Which share of As replaced by Sb gives the wanted volume per atom for Al7As4P3 (C2)

This search looks for the share of As replaced by Sb that gives Al7As4P3 (C2) a volume per atom of 24.699 Å³. The tolerance is 0.200 Å³. Each run uses PBE in Quantum ESPRESSO 7.5. The search is limited to 0, 25, 50, 75 and 100 %. Runs cannot be made at any other setting.

The search starts at 50 %. The result is 23.949 Å³.

The value is below the target. One run does not show which way to go. So a second run is made at 100 %, giving 25.668 Å³.

The last two runs suggest, on a straight line, a setting of about 72 %. The nearest available one is 75 %. At 75 %, the value is 24.791 Å³.

This is within the tolerance. The search ends.